At which pressure does the mean nearest-neighbour distance of Sr3SiS (P3m1) reach 2.9989 Å, within 0.0020 Å? I answer this with PBEsol calculations in the unnamed plane-wave code. You can choose among 0, 1, 2 and 4 GPa, since these are the settings at which runs can be done.

My first run, at 0 GPa, gives 3.0152 Å. The current result is too high. I use the fact that pressure usually brings the atoms closer together to choose the side, and run 2 GPa. The result is 2.9998 Å. That is close enough to 2.9989 Å, and the search ends.